Of 12 crystals that contain tellurium, which reaches a longitudinal speed of sound of 3.15 km/s (tolerance 0.03 km/s)? Each candidate is calculated in turn with PET-OMAD-S in UPET 0.3.1. Candidates with their known mean atomic mass:

\begin{tabular}{lrr}
\hline
candidate & structure & mean atomic mass (u) \\
\hline
Cd4Te3Se & P-4m2 & 113.9 \\
GeSn2Te3Se & Cm & 110.3 \\
CdHg3Te4 & P-43m & 153.1 \\
In2CuAsTe2 & I-4m2 & 103.9 \\
Ag2HgSiTe4 & I-42m & 119.4 \\
GaHgSbTe & R3m & 129.9 \\
MgSnTeSe & R3m & 87.4 \\
Zn3HgTe2Se2 & P3m1 & 101.2 \\
Zn8Te4SeS3 & I-4m2 & 75.5 \\
KLiTe & P6\_3/mmc & 57.9 \\
Mg2TeSe & I-42d & 63.8 \\
PdTe2 & CdI2 type & 120.5 \\
\hline
\end{tabular}

Guide for the search: in crystals that contain tellurium, earlier results pair a higher mean atomic mass mostly with a lower longitudinal speed of sound.

First candidate: Zn8Te4SeS3, with a longitudinal speed of sound of 4.25 km/s. Since the value is above the target, CdHg3Te4 follows, with its higher mean atomic mass of 153.1 u. It gives 2.64 km/s. A straight line through the last two results puts the target at a mean atomic mass of about 128.5 u. Nearest among those left: GaHgSbTe (129.9 u), giving 3.14 km/s. This crystal meets the target within tolerance, found after three runs. End of search.